To identify which of 10 crystals that contain aluminium has a band gap of 2.826 eV within 0.090 eV, we compute the band gap of individual candidates sequentially with r2SCAN0 in the unnamed code. Structural relaxation preceded the present calculations and was carried out with r2SCAN.

The following table gives the known mean atomic mass for all candidates.

| candidate | mean atomic mass (u) |
|---|---|
| AlInBP3 (Cm) | 40.9 |
| AlInBAs3 (Cm) | 62.9 |
| Al5SbAsP3 (R3m) | 42.5 |
| AlGa3Sb4 (P3m1) | 90.4 |
| AlInCdO4 (R3m) | 45.5 |
| AlGa2InO6 (Cm) | 37.7 |
| Al2In2BiAs3 (Amm2) | 89.7 |
| Ga3AlAs4 (P3m1) | 67.0 |
| Al2In2SbAs3 (Amm2) | 78.8 |
| AlGa3P4 (P3m1) | 45.0 |

Within crystals that contain aluminium, a higher mean atomic mass has mostly been found together with a smaller band gap in previous results, and this observation informs which candidate is examined next.

For the first candidate, Al5SbAsP3, the calculation yields 1.522 eV.

This result is too low, so a crystal with a lower mean atomic mass is chosen next: AlGa2InO6, with a mean atomic mass of 37.7 u. It gives 4.840 eV.

A straight line through the last two results places the target at a mean atomic mass of about 40.6 u. Among the remaining candidates, AlInBP3 (40.9 u) comes closest and gives 2.087 eV.

Based on the results obtained so far and the rule guiding the search, the desired crystal would be expected to have a mean atomic mass between 37.7 u and 40.9 u. None of the remaining candidates falls within this interval, so the search concludes without a match after three runs. The closest result was that of AlInBP3, at 2.087 eV.